Selection of a crystal with a target Fermi velocity from crystals that contain molybdenum

A Fermi velocity of 6.291 ×10⁵ m/s, within 0.200 ×10⁵ m/s, was sought among 13 crystals that contain molybdenum by calculating one candidate at a time with PBE in VASP. The geometries were taken from an earlier relaxation with PBEsol. For all candidates, the mean atomic mass is known in advance, as listed below.

| candidate | structure | mean atomic mass (u) |
|---|---|---|
| Ti2AlMo | Heusler | 54.67 |
| TaWMo2 | Heusler | 139.17 |
| Al2Mo | I4/mmm | 49.97 |
| NiMo3 | Cu3Au type | 86.64 |
| MgFeCuMo | P4mm | 59.91 |
| WMo | Cmmm | 139.90 |
| LiMoO2 | R-3m | 33.72 |
| CoNi2Mo | F-43m | 68.07 |
| VMoN2 | P-6m2 | 43.73 |
| NbMoN | P3m1 | 67.62 |
| HfMoN2 | P-3m1 | 75.61 |
| Ni2Mo | Immm | 71.11 |
| CoNiCuMo | I-4m2 | 69.28 |

Earlier results for crystals that contain molybdenum show that those with a higher mean atomic mass mostly have a higher Fermi velocity. This relation was used to guide the choice of candidates.

The first candidate is CoNiCuMo, whose Fermi velocity was calculated as 2.850 ×10⁵ m/s. This result is too low, so a candidate with a higher mean atomic mass was taken next: TaWMo2, with a mean atomic mass of 139.17 u. It gave 7.344 ×10⁵ m/s. Too high a result led to the choice of a crystal with a lower mean atomic mass, namely HfMoN2 (75.61 u), which yielded 3.883 ×10⁵ m/s. As the value fell short of the target, NiMo3, whose mean atomic mass is higher at 86.64 u, was calculated next and gave 5.258 ×10⁵ m/s. The search for a crystal with a target of 6.291 ×10⁵ m/s ended without success. It was inferred from the results and from the guiding rule that the mean atomic mass of such a crystal should lie between 86.64 u and 139.17 u. No untried candidate was available in this range, and the closest result recorded was NiMo3's, at 5.258 ×10⁵ m/s.